For ScAgO3 (P6_3cm), find the pressure that gives a density of 5.54 g/cm³, within 0.01 g/cm³. Method PBE, program VASP. Runs are possible only at 0, 2, 4 and 8 GPa.

Beginning at 0 GPa: 5.27 g/cm³. The result so far is too low, and pressure raises the density. 4 GPa is therefore next and gives 5.41 g/cm³. The last two points, joined by a straight line, give about 7.7 GPa. Closest available is 8 GPa, giving 5.54 g/cm³. The target of 5.54 g/cm³ is met within tolerance, so the search stops here.

The runs described above are listed below in the order they were made.

| pressure (GPa) | density (g/cm³) |
|---|---|
| 0 | 5.27 |
| 4 | 5.41 |
| 8 | 5.54 |